At which share of Sr replaced by Ca does the volume per atom of Sr (fcc) reach 52.214 Å³, give or take 1.000 Å³? Calculations with SevenNet-l3i5 in SevenNet 0.13.0 can answer that. Only 0, 37.5, 62.5, 75 and 100 % are available as settings for the runs.

The first run, at 75 %, gives 45.352 Å³. It is too low so far, but one run alone cannot tell us which way to move. A second run at 37.5 % gives 49.846 Å³.

A straight line through the last two runs reaches the target at about 18 %. The nearest available setting is 0 %, which gives 54.787 Å³. No setting hits the target. The target of 52.214 Å³ lies between the results for 0 % and 37.5 %, two neighbouring settings, yet neither comes within the tolerance. The closest is 37.5 %, at 49.846 Å³. A straight line between the two results would reach the target at about 20 %.

All of the runs mentioned so far are collected below, in the order they were done.

<table>
<tr><th>share replaced (%)</th><th>volume per atom (Å³)</th></tr>
<tr><td>75</td><td>45.352</td></tr>
<tr><td>37.5</td><td>49.846</td></tr>
<tr><td>0</td><td>54.787</td></tr>
</table>